### Crystals of space group R-3m: looking for a chosen maximum zone-centre phonon frequency without LO shift

This search covers 8 crystals of space group R-3m. The goal is a maximum zone-centre phonon frequency without LO shift of 596.64 cm⁻¹ within 20.00 cm⁻¹, and we calculate candidates one at a time using PET-OMat-S in UPET 0.3.1. We already have the mean nearest-neighbour distance for all candidates from earlier calculations. Here they are:

| candidate | mean nearest-neighbour distance (Å) |
|---|---|
| Na2MgMn3O8 | 1.9903 |
| MnCoNi6 | 2.4192 |
| Hf3TaC4 | 2.2874 |
| Ta4Fe2IrOs | 2.7098 |
| Ge4SnSe3S2 | 2.7969 |
| LaLuH6 | 2.2081 |
| Rb4CrPtF12 | 2.1757 |
| TiCdBi2 | 3.0050 |

For crystals of space group R-3m, earlier calculations suggest that the mean nearest-neighbour distance and the maximum zone-centre phonon frequency without LO shift tend to move in opposite directions: a larger mean nearest-neighbour distance mostly means a lower maximum zone-centre phonon frequency without LO shift. That guides which candidate to try.

To start, we calculate Ta4Fe2IrOs and get 170.94 cm⁻¹. Below the target. Hf3TaC4 has a smaller mean nearest-neighbour distance, 2.2874 Å, and gives 696.08 cm⁻¹. Drawing a straight line through the last two points, the target should sit at a mean nearest-neighbour distance near 2.3674 Å. The closest remaining candidate is MnCoNi6 at 2.4192 Å, which gives 255.27 cm⁻¹. We are closing this search with no hit. Judging by the results so far and the rule we searched by, the mean nearest-neighbour distance of the wanted crystal should lie between 2.2874 Å and 2.4192 Å. None of the untried candidates has a mean nearest-neighbour distance in that interval. The closest was Hf3TaC4, with 696.08 cm⁻¹.